Target: a band gap of 1.038 eV, within 0.060 eV, from a pool of 12 sheets that contain germanium. Each run covers one candidate, using PBE in GPAW 26.7.0.

From earlier calculations, the mean nearest-neighbour distance of every candidate is already known:

```
candidate    mean nearest-neighbour distance (Å)
Ge6As5P                                    2.453
Ge6Sn2Se5S3                                2.532
InGe2SbS5                                  2.661
InGeSbSe4                                  2.713
GeSn2Te6                                   2.870
GeSnBi4S8                                  2.720
GeSn3Te4                                   2.961
HfGeSe3S                                   2.573
Ge6TeS5                                    2.453
Y2Ge2S5                                    2.691
In2GeTe4                                   2.923
GeO2                                       1.803
```

The choice is guided by earlier results for sheets that contain germanium: where the mean nearest-neighbour distance is larger, the band gap is mostly smaller.

The first candidate is InGeSbSe4, with a band gap of 0.505 eV.

Since the result falls short, the next pick has a smaller mean nearest-neighbour distance: Ge6Sn2Se5S3 at 2.532 Å, yielding 1.069 eV.

With 1.069 eV, Ge6Sn2Se5S3 reaches the target of 1.038 eV. This took two runs.